# Which biaxial strain in the (110) plane brings the volume per atom of Ba2TiSnO6 (Fm-3m) to its target value

At what biaxial strain in the (110) plane does the volume per atom of Ba2TiSnO6 (Fm-3m) come to 13.337 Å³, within 0.030 Å³? To answer this, we ran calculations with PET-OMAD-S in UPET 0.3.1 at a sequence of settings. Only the settings 0, +0.75, +1.5 and +2.25 % were available for runs, and no values between them have been computed.

A first run at 0 % yielded 13.287 Å³. The value obtained so far was too low, and since stretching a crystal usually gives it more volume, the search moved to +1.5 %, which gave 13.566 Å³. Since the results at 0 % and +1.5 % bracket the target, the next run was placed at +0.75 %, in between, and gave 13.426 Å³. With the neighbouring settings 0 % and +0.75 % bracketing the target of 13.337 Å³ but neither result within the tolerance, the search concluded without success. Of the two, 0 % came nearest, at 13.287 Å³. Linear interpolation between them gives an estimate of about +0.27 %.

The table below lists all runs described so far, in the order in which they were made.

```
strain (%)  volume per atom (Å³)
0                         13.287
1.5                       13.566
0.75                      13.426
```